# Searching crystals of space group Pnma for a target density

This page records a search among 11 crystals of space group Pnma for a density of 5.50 g/cm³, with a tolerance of 0.30 g/cm³. Each candidate is calculated in turn with optB88-vdW in CP2K. The mean atomic mass of all candidates is already available, as shown in the following table.

| candidate | mean atomic mass (u) |
|---|---|
| MoO3 | 35.99 |
| PdGe | 89.53 |
| Li2O | 9.96 |
| BaH2 | 46.45 |
| Al2Ru | 51.68 |
| ZrSi | 59.65 |
| CsI3 | 128.40 |
| HfSi | 103.29 |
| CaH2 | 14.03 |
| BiSCl | 92.16 |
| SrH2 | 29.88 |

Previous results for crystals of space group Pnma point to a trend: a higher mean atomic mass mostly comes with a higher density. The search follows this trend.

For BaH2, the first candidate, the calculated density is 4.17 g/cm³. Too low, then, so we look for a higher mean atomic mass and pick ZrSi (59.65 u). The result is 5.55 g/cm³. That matches the target of 5.50 g/cm³, and the search stops after two runs.